**Zn2SiO4 (I-42d): biaxial strain in the (001) plane for a specified density**

For Zn2SiO4 (I-42d), the biaxial strain in the (001) plane giving a density of 4.469 g/cm³, within 0.006 g/cm³, is located through PBE calculations in SIESTA. Runs are possible only at -1.5, -0.75, 0, +0.75 and +1.5 %.

Starting at +0.75 % gives 4.480 g/cm³. Stretching a crystal usually lowers its density. As the value is too high, +1.5 % is the next setting to try. It gives 4.451 g/cm³. Look at +0.75 % and +1.5 %. No other setting lies between them. The target of 4.469 g/cm³ falls between their results. But both results miss the tolerance. So the search ends with +0.75 % as the closest, at 4.480 g/cm³. Drawing a straight line between the two results gives about +1.03 %.